## Determination of the pressure that gave Al2O3 (R-3c) the wanted lattice parameter a

At which pressure does the lattice parameter a of Al2O3 (R-3c) come to 4.703 Å, within 0.003 Å? PBEsol calculations in the unnamed plane-wave code were used to find out. No runs could be made outside the settings 0, 3, 6, 9 and 12 GPa.

The search started at 0 GPa, which gave 4.774 Å.

The last result was too high. The next setting, 6 GPa, was chosen on the side indicated by the fact that pressure usually shortens the lattice parameters. It gave 4.738 Å.

A linear estimate from the last two results put the target at about 11.8 GPa. The run was made at 12 GPa, the closest setting, and gave 4.705 Å.

That value lay within the tolerance, and the search was closed.